**Search over share of Cs replaced by Rb for a chosen electronic permittivity in CsO (Immm)**

Runs with PBEsol in VASP are used to locate the share of Cs replaced by Rb at which the electronic permittivity of CsO (Immm) equals 3.26, within 0.02. Available settings for the runs: 0, 16.7, 50, 83.3 and 100 %. No other values can be run.

At 16.7 % the first run gives 3.21.

Too low. One run does not show which way to go, so a second run at 0 %: 3.29.

Between 0 % and 16.7 % there is no further setting, and the target 3.26 lies between their results without either being within tolerance. Nearest result: 3.29, from 0 %. Estimated crossing by straight line: about 6 %.